For Li2MnCl4 (I4/mmm), the aim is a density of 2.441 g/cm³, within 0.006 g/cm³, by adjusting the biaxial strain in the (001) plane. Each run is calculated with MACE-MPA-0 in MACE. No settings other than -1.5, 0, +1.5 and +3 % were accessible to the calculations.

The search starts at 0 %, which gives 2.483 g/cm³. The value so far is too high. Since stretching a crystal usually lowers its density, the next setting is +1.5 %, which gives 2.440 g/cm³. This lies within the tolerance, and the search ends after two runs.